## Locating a chosen density among crystals that contain platinum

Which of 9 crystals that contain platinum has a density of 18.47 g/cm³, within 0.30 g/cm³? To find out, the density is calculated with TPSS in VASP for one candidate at a time. As a guide, the known mean atomic mass of each candidate is collected in the table that follows.

```
candidate     structure  mean atomic mass (u)
AgPt3        Cu3Au type                173.28
AlPt               R-3m                111.03
CaPt2       cubic Laves                143.41
FeCoNi4Pt2         Pmmm                 92.46
Pt2SiGe          Pmc2_1                122.72
AuPt          CsCl type                196.03
MnNiPdPt           Pmmm                103.78
LiGaCdPt          F-43m                 96.04
MgGaAgPt          F-43m                 99.24
```

Earlier results for crystals that contain platinum show that those with a higher mean atomic mass mostly have a higher density. This trend guides the choice of candidates.

The search starts with MgGaAgPt. Its density is 10.14 g/cm³. The result lies below the target. The next candidate therefore has a higher mean atomic mass, namely AuPt at 196.03 u, and gives 19.84 g/cm³. The linear estimate from the last two results is a mean atomic mass of about 182.36 u. Closest to this among those left is AgPt3 at 173.28 u, giving 18.43 g/cm³. That matches the target of 18.47 g/cm³ within the tolerance, so this is the crystal that was looked for.